We want to know at which shear strain between [100] and [001] the mean nearest-neighbour distance of K3Ta2NbO9 (P4/mmm) reaches 2.177 Å, within 0.001 Å. We answer this with SevenNet-l3i5 calculations in SevenNet 0.13.0. Runs are available at 0, +2.25, +4.5 and +6.75 % and at no other settings.

A first calculation at 0 % returns 2.184 Å. With the first run at a limit of the range and its value too high, the remaining choices all lie on one side. The run at +2.25 % yields 2.177 Å. The result is close enough to the target of 2.177 Å, and no further runs are needed.